# Matching a target band gap within crystals of four elements

This search covers 13 crystals of four elements. It looks for a band gap of 3.39 eV, within 0.10 eV. Each run is a PBE0 calculation in VASP for a single candidate. The crystal structures had been relaxed with r2SCAN before these calculations. The following table gives each candidate with its mean atomic mass, known beforehand.

| candidate | mean atomic mass (u) |
|---|---|
| Ti3SnPb2O9 (P4/mmm) | 55 |
| Si2GeSnO8 (P-1) | 31 |
| Sc3Al2InN6 (P1) | 32 |
| Ti4PdPt3Sn4 (P-43m) | 113 |
| ScAl2GaP4 (Pm) | 37 |
| GeSnSeS3 (Ima2) | 61 |
| AlBAsN (R3m) | 32 |
| V2GaBiO8 (P-1) | 42 |
| MgZn2CdO4 (P1) | 41 |
| Cd2HgTe2S (Imm2) | 119 |
| CdCu2SiSe4 (I-42m) | 73 |
| AlGa2InSb4 (P3m1) | 96 |
| Sr2TiSnO6 (Pmm2) | 44 |

For crystals of four elements, earlier results link the mean atomic mass to the band gap. A higher mean atomic mass mostly means a smaller band gap. Candidates are chosen accordingly.

1. First, MgZn2CdO4 is tried. Its band gap is 3.21 eV.
2. The last result is too low. A crystal with a lower mean atomic mass is next. This is ScAl2GaP4, with a mean atomic mass of 37 u. It gives 2.99 eV.
3. The step to ScAl2GaP4 went the wrong way. The mean atomic mass is therefore not the only factor. Since the value is too low, Si2GeSnO8 follows. Its mean atomic mass of 31 u is lower. The calculation gives 5.27 eV.
4. The value lies above the target. So the next candidate should have a higher mean atomic mass. Sc3Al2InN6 is chosen, at 32 u. Its result is 3.35 eV.

This crystal matches the target of 3.39 eV. The search is complete after four runs.